Target density: a search across crystals that contain nitrogen

The aim of this search is a density of 7.14 g/cm³ within 0.20 g/cm³ among 13 crystals that contain nitrogen. The density of each candidate was calculated individually with SevenNet-0+D3(BJ) in SevenNet 0.13.0. The table below gives the known mean atomic mass for every candidate.

| candidate | structure | mean atomic mass (u) |
|---|---|---|
| Mg4Zr2SiSnN8 | P1 | 33.7 |
| ScGaN2 | R-3m | 35.7 |
| Ga2InN3 | Immm | 49.4 |
| GaAl3N4 | C2/m | 25.8 |
| Y2GaIn2N5 | R-3m | 54.7 |
| GaAlN2 | P4/mmm | 31.2 |
| MnSiN2 | P3m1 | 27.8 |
| Sc5InN6 | C2/m | 35.3 |
| AlB5AsN5 | Cm | 18.8 |
| AlB5N6 | Amm2 | 13.8 |
| Ge3N4 | P6_3/m | 39.1 |
| ScAlN2 | R3m | 25.0 |
| Si4SN4O | Cm | 21.6 |

Earlier results for crystals that contain nitrogen show that those with a higher mean atomic mass mostly have a higher density. I used this to guide the choice of the next candidate.

1. Starting with Ge3N4, I obtain 5.21 g/cm³.
2. Because this is too low, I picked Y2GaIn2N5 next, with a higher mean atomic mass (54.7 u). The calculation yields 7.13 g/cm³.

That is within the tolerance of the target, and I stopped the search at this crystal.